Which of 10 crystals of space group I4mm has a maximum zone-centre phonon frequency without LO shift of 406.48 cm⁻¹, within 10.00 cm⁻¹? The maximum zone-centre phonon frequency without LO shift is calculated with PET-OMat-S in UPET, one candidate at a time. Earlier calculations provide the mean nearest-neighbour distance for every candidate, as listed in the table.

```
candidate   mean nearest-neighbour distance (Å)
Nb3ZnNi                                  2.7218
VW2Si3Ge3                                2.6109
YSc2In2N5                                2.2835
HfTiAg                                   2.8938
TiCoRuSi6                                2.4173
ScAlInN3                                 2.0857
Cd2SnSe2S                                2.7481
TaW2Si3Ge3                               2.6684
NbW2Si3Ge3                               2.6710
CaFe2AsP                                 2.3966
```

Since earlier results for crystals of space group I4mm show that those with a larger mean nearest-neighbour distance mostly have a lower maximum zone-centre phonon frequency without LO shift, the mean nearest-neighbour distance of each candidate offered a guide to where its maximum zone-centre phonon frequency without LO shift would lie.

NbW2Si3Ge3 is calculated first. Its maximum zone-centre phonon frequency without LO shift is 392.70 cm⁻¹.

With the value too low, a candidate with a smaller mean nearest-neighbour distance follows. TaW2Si3Ge3, whose mean nearest-neighbour distance is 2.6684 Å, gives 393.76 cm⁻¹.

The result is too low. Turning to a smaller mean nearest-neighbour distance, the next candidate is VW2Si3Ge3 (2.6109 Å), which gives 389.22 cm⁻¹.

Against the rule of thumb, VW2Si3Ge3 took the result further from the target. The mean nearest-neighbour distance is therefore not all that matters, and the search proceeds. With the value too low, a candidate with a smaller mean nearest-neighbour distance follows. TiCoRuSi6, whose mean nearest-neighbour distance is 2.4173 Å, gives 403.72 cm⁻¹.

This crystal is the one that was looked for, and the search ends after four runs.